Among 14 films that contain iodine, we look for a minimum direct gap of 1.942 eV within 0.200 eV, computing each candidate with r2SCAN in VASP 6.6.1.

We take the mean nearest-neighbour distance of each candidate from earlier calculations and collect it in the table below.

| candidate | crystal structure | film | mean nearest-neighbour distance (Å) |
|---|---|---|---|
| KI(001) | – | 8 Å, K at the surface | 3.44 |
| RbKIBr(110) | P4/mmm | 13.8 Å | 3.46 |
| Cs2IBr(110) | P4/mmm | 15.5 Å | 3.78 |
| Au4IN(100) | I-4m2 | 3.6 Å | 2.12 |
| Cs2PdI6(100) | I4/mmm | 18.5 Å | 2.98 |
| AuTeI(001) | P2_1/c | 7.1 Å | 2.63 |
| Cs2PtI6(111) | Fm-3m | 13.0 Å | 2.99 |
| CsICl2(10-10) | R-3m | 7.2 Å | 2.80 |
| Cu2HgI4(101) | I-42m | 16.2 Å | 2.60 |
| Rb2ICl(110) | P4/mmm | 5.8 Å | 3.39 |
| TlI(110) | CsCl type | 5.9 Å | 3.45 |
| CsBaI3(010) | Pnma | 7.9 Å | 3.46 |
| CsI3(001) | Pnma | 5.2 Å | 3.16 |
| BiSeI(010) | Pnma | 4.2 Å | 2.74 |

The choice follows a trend seen in earlier results for films that contain iodine. Those with a larger mean nearest-neighbour distance mostly also have a larger minimum direct gap. Candidate one is Cs2PdI6(100), which yields 0.700 eV. The result lies below the target. We move to a larger mean nearest-neighbour distance and choose Rb2ICl(110) (3.39 Å), which yields 4.463 eV. From a linear estimate through the last two points, the target lies at a mean nearest-neighbour distance of about 3.12 Å. CsI3(001), at 3.16 Å, comes closest and returns 2.380 eV. A straight line through the two latest results points to a mean nearest-neighbour distance near 3.11 Å. Of the candidates left, Cs2PtI6(111) (2.99 Å) fits best. It gives 1.011 eV. The search ends here without a match. The results so far and the search rule place the wanted mean nearest-neighbour distance between 2.99 Å and 3.16 Å, but none of the untried candidates falls in that range. The closest value comes from CsI3(001), at 2.380 eV.